# Matching a wanted volume per atom within crystals of space group Pm

We search 11 crystals of space group Pm for a volume per atom of 28.573 Å³, within 0.600 Å³, calculating one candidate at a time with PET-MAD-S 1.6 in UPET.

The mean atomic mass of each candidate is already known and listed below.

| candidate | mean atomic mass (u) |
|---|---|
| Si2PbN4 | 46 |
| Al5InAs5P | 55 |
| TiW2MoGe8 | 91 |
| Pd2Pt2Si3Ge | 95 |
| Ti3NiSi4 | 39 |
| ZrHf4TiN4 | 91 |
| Cd4AsPCl2 | 78 |
| MgZn3O4 | 36 |
| SiGe5Sb8 | 98 |
| SiGe2 | 58 |
| CrW2TeO12 | 46 |

Earlier results for crystals of space group Pm show that those with a higher mean atomic mass mostly have a larger volume per atom. This guides the choice among the candidates.

Starting with SiGe2, we obtain a volume per atom of 21.872 Å³.

The result is below the target. We turn to Cd4AsPCl2, whose mean atomic mass is higher at 78 u, and obtain 28.531 Å³.

With a value this close to the target of 28.573 Å³, this crystal is the answer, found after two runs.